Using the pressure to reach a target mean nearest-neighbour distance for SiC (P6_3mc)

Suppose we need the mean nearest-neighbour distance of SiC (P6_3mc) to be 1.9067 Å, to within 0.0009 Å. At which pressure does that happen? Calculations with RPBE in SIESTA can tell us. In this tutorial, the only settings we can run are 0, 2, 4 and 6 GPa.

As a first run, we take 2 GPa. This gives 1.9008 Å.

So far the value is too low. Since pressure usually brings the atoms closer together, the next setting should lie on the side this points to, so we try 0 GPa. It gives 1.9067 Å.

Since this lies within the tolerance, no further runs are needed.